For LuNbO4 (P-4m2), a volume per atom of 10.970 Å³ is wanted, within 0.030 Å³. The pressure that gives it is found from PET-OMat-S calculations in UPET. Only the settings 0, 2.5, 5, 7.5 and 10 GPa are available for runs.

The search is started at 0 GPa. The result is 11.417 Å³. The present value is too high. The side to search is set by a known relation: pressure lowers the volume per atom. Accordingly 2.5 GPa is used. It yields 11.252 Å³. The last two runs are joined by a straight line. It meets the target at about 6.8 GPa. At 7.5 GPa, the nearest setting, 10.963 Å³ is found. The target of 10.970 Å³ is therefore reached within the tolerance. The search stops here.